**Searching among crystals that contain bromine for a chosen band gap**

Which of 14 crystals that contain bromine has a band gap of 4.8 eV, within 0.2 eV? To answer this, the band gap of one candidate after another is calculated with LDA in the unnamed plane-wave code. The following table lists the candidates together with their known mean atomic mass.

| candidate | structure | mean atomic mass (u) |
|---|---|---|
| KBr | zinc blende | 60 |
| PbBiBrO2 | I4mm | 106 |
| CsGeBr3 | Pm-3m | 89 |
| LiBr | P6_3mc | 43 |
| CsBr | CsCl type | 106 |
| LiBr | rock salt | 43 |
| RbBr | zinc blende | 83 |
| NaBr | rock salt | 51 |
| LiBr | CsCl type | 43 |
| LiBr | zinc blende | 43 |
| CsGeBr3 | cubic perovskite | 89 |
| KBr | CsCl type | 60 |
| Cs2AgBiBr6 | Fm-3m | 106 |
| Ba2CuO2Br | R-3m | 75 |

The search is guided by a trend seen in earlier results for crystals that contain bromine, where a higher mean atomic mass mostly comes with a smaller band gap. The search starts with CsGeBr3 (cubic perovskite). Its calculated band gap is 1.0 eV. As the result falls short of the target, we turn to a crystal with a lower mean atomic mass, namely LiBr (P6_3mc) (43 u), which yields 4.8 eV. Its result matches the target of 4.8 eV within the tolerance, so the search stops after two runs with this crystal.